We seek, among 13 crystals that contain indium, one with an estimated Vickers hardness of 5.3 GPa (tolerance 0.3 GPa). Candidates are calculated one by one with PBEsol in Quantum ESPRESSO 7.5.

We begin with the bulk modulus of each candidate, known from earlier calculations.

```
candidate          bulk modulus (GPa)
AlIn2P3 (I-4m2)                  72.6
In3BP4 (P-43m)                   81.7
AlGaIn2N4 (P-42m)               161.2
AlInAs2 (P-4m2)                  63.6
InAlN2 (P-4m2)                  166.8
Al3In2As4P (Imm2)                68.0
Ga2InSb2P (I-4m2)                55.8
In5As2P3 (I-4m2)                 61.8
InB3P4 (I-42m)                  128.7
AlInAs2 (R3m)                    63.2
InP (wurtzite)                   67.0
AlInP2 (P-4m2)                   76.6
InAs (wurtzite)                  55.4
```

Earlier results for crystals that contain indium show that those with a higher bulk modulus mostly have a higher estimated Vickers hardness. This guides the choice.

Starting with InAlN2, the calculated estimated Vickers hardness is 11.9 GPa. Too high, so In3BP4 is tried next, with its lower bulk modulus of 81.7 GPa. Result: 6.2 GPa. Linearly, the target corresponds to a bulk modulus of about 68.3 GPa. Among the remaining crystals, Al3In2As4P, with 68.0 GPa, is nearest. It gives 5.2 GPa. That is close enough to the target, so this crystal is the answer.